## Tuning of the volume per atom of YGaIn2N4 (Pm) by strain along [001] under uniaxial stress

For YGaIn2N4 (Pm), the strain along [001] under uniaxial stress giving a volume per atom of 14.98 Å³ within 0.01 Å³ is located with r2SCAN calculations in VASP. Calculations can be carried out only at -2, -1, 0, +1 and +2 %.

Starting at 0 %, the result is 15.05 Å³. It is known that stretching a crystal usually gives it more volume. With the current value too high, -1 % was therefore chosen next, and 15.01 Å³ was obtained. Linear estimation from the last two runs gives about -1.7 %. The run is made at -2 %, the closest available, with the result 14.98 Å³. This is within the tolerance, and the search ends.